**TaNbO5 (P2_1/m): the strain along [010] under uniaxial stress required for a given minimum direct gap**

Calculations with PBE in SIESTA were used to find the strain along [010] under uniaxial stress at which TaNbO5 (P2_1/m) has a minimum direct gap of 1.95 eV, within 0.01 eV. Only -2.4, -1.2, 0, +1.2 and +2.4 % are available as settings for these runs.

The first run, at 0 %, gave 2.01 eV. Too high a value was obtained, and one run does not show which way to go. A second run at +2.4 % gave 1.88 eV.

The last two runs, joined by a straight line, reach the target at about +1.1 %. The run at +1.2 %, the nearest available setting, gave 1.94 eV. The tolerance is met by this value, so the search was concluded.